Pressure and the lattice parameter c of NiCu2Pt (C2/m)

At which pressure does NiCu2Pt (C2/m) reach a lattice parameter c of 4.4301 Å, to within 0.0020 Å? This is settled by PBE calculations run in VASP 6.6.1. Of all possible settings, only 0, 1.5, 3 and 4.5 GPa can be used in a run.

Run 1, at 0 GPa, comes out at 4.4651 Å.

With the value too high and the fact that pressure usually shortens the lattice parameters, 1.5 GPa is the next setting to run. It yields 4.4526 Å.

Fitting a straight line to the last pair of runs points to about 4.2 GPa. At 4.5 GPa, the nearest setting on offer, the result is 4.4291 Å.

This meets the tolerance. Search finished.